At which biaxial strain in the (001) plane does the minimum direct gap of ScInN2 (C2/m) come to 2.23 eV, within 0.01 eV? Calculations with LDA, carried out in VASP 6.6.1, are used to answer this. Calculations can be carried out only at the following settings: 0, +0.75, +1.5 and +2.25 %.

The search begins at 0 %, where the result is 2.31 eV. The first run, at the extreme setting, gave a value that was too high, which leaves only one direction open. The run at +0.75 % comes next and yields 2.29 eV. Since the last step went the right way but fell short, the next run is at +1.5 %. It yields 2.23 eV. This lies within the tolerance of the target value, and no further runs are needed.